The search described here concerns the thickness of a film with (11-20) faces at which the electron affinity of AlN (wurtzite) attains 3.399 eV, allowing a deviation of 0.020 eV. It relies on calculations with PBEsol, run in GPAW 26.7.0. Prior to these calculations, the structures were relaxed with PBE. For this purpose, computations are limited to the values 4.7, 6.3, 7.8 and 9.4 Å.

The starting point is 7.8 Å, which gives 3.028 eV. The result lies below the target. Since one run alone does not show which way to go, a further calculation follows at 6.3 Å. It yields 3.135 eV. The last step went in the right direction but not far enough. The next run is therefore made at 4.7 Å, further along, and gives 3.406 eV. The value falls within the accepted tolerance, which brings the search to an end after three runs.